Among 12 crystals that contain selenium, one is sought whose Grüneisen parameter equals 1.965 within 0.050. Each candidate is calculated in turn with PBEsol in Quantum ESPRESSO. Earlier calculations give the formation energy of each candidate, as listed in the following table.

```
candidate     structure  formation energy (eV/atom)
LiGaSe2           I-42d                       −0.88
GaCuSe2           I-42d                       −0.45
CdHgTeSe           Pmm2                       −0.29
Sc4SeS3           Pm-3m                       −1.92
Sr4SeS3           Pm-3m                       −2.17
ZnSe           wurtzite                       −0.66
AlPSe4              I-4                       −0.35
KNaSe      half-Heusler                       −1.02
Cd2TeSe              Cm                       −0.45
K2Li2SeS           Imma                       −1.24
HfSiSe           P4/nmm                       −1.09
Zn2TeSe           P-4m2                       −0.50
```

Earlier results for crystals that contain selenium indicate that the formation energy and the Grüneisen parameter mostly move in opposite directions. Candidates with a higher formation energy are therefore expected to have a smaller Grüneisen parameter. For the first candidate, HfSiSe, the calculated Grüneisen parameter is 1.547. The value falls short of the target. The next choice is Sc4SeS3, which has a lower formation energy of −1.92 eV/atom, and the calculation gives 1.945. Since this result is within the tolerance of the target value, the search among the candidates is complete.